Candidates among crystals that contain hafnium for a wanted mean nearest-neighbour distance

I looked for a mean nearest-neighbour distance of 2.21 Å, within 0.02 Å, among 9 crystals that contain hafnium. Each candidate was calculated in turn, using MACE-MPA-0 in MACE.

The table lists the mean atomic mass of each candidate. These values were known beforehand.

| candidate | structure | mean atomic mass (u) |
|---|---|---|
| Hf3TiO8 | P-43m | 59 |
| Zr3HfC4 | Cmmm | 63 |
| Hf4CN3 | Pm-3m | 96 |
| HfTi2NbN4 | P4/mmm | 53 |
| ZrHfSiO6 | P3m1 | 44 |
| Hf2TiC2N | I4mm | 74 |
| Hf5As5O2 | C2/m | 108 |
| Sr2HfNbO6 | P4/mmm | 54 |
| Hf2VRh | I4_1/amd | 128 |

Earlier results help here. For crystals that contain hafnium, those with a higher mean atomic mass mostly show a larger mean nearest-neighbour distance. So the mean atomic mass guides the search.

Hf3TiO8 came first, with a result of 2.01 Å. That is too low, so I picked a crystal with a higher mean atomic mass: Hf2TiC2N, at 74 u. It gave 2.21 Å. That matches 2.21 Å within the tolerance. This is the one. It took two runs.